At which biaxial strain in the (0001) plane does the volume per atom of WMoN2 (P3m1) reach 10.107 Å³, within 0.020 Å³? To answer this, we ran r2SCAN calculations in VASP. Keep in mind that results exist only at -2.4, -1.6, -0.8 and 0 %.

A first calculation at -2.4 % comes out at 9.760 Å³. So far the result is too low. We know that stretching a crystal usually gives it more volume, so the search moves to -1.6 %. That run gives 9.878 Å³. Drawing a straight line through the last two results puts the target near -0.05 %. The nearest setting we can use is 0 %, with a result of 10.113 Å³. That counts as a match for the target, and the search ends here after three runs.